The target is a density of 9.233 g/cm³ ± 0.006 g/cm³ for GaCu4Ag2Sn (Amm2). The biaxial strain in the (010) plane is varied, and each setting is evaluated with r2SCAN in the unnamed plane-wave code. The runs are restricted to the settings -2, -1, 0, +1 and +2 %.

The first run, at 0 %, gave 9.245 g/cm³. It is known that stretching a crystal usually lowers its density. Because the current value is too high, +1 % was chosen next, and it yielded 9.214 g/cm³. Neither 0 % nor +1 % gives a result within the tolerance of the target, although 9.233 g/cm³ lies between the two. No further settings are available between them. The best result is 9.245 g/cm³, obtained with 0 %, and the target corresponds to about +0.4 % on a straight line between the two results.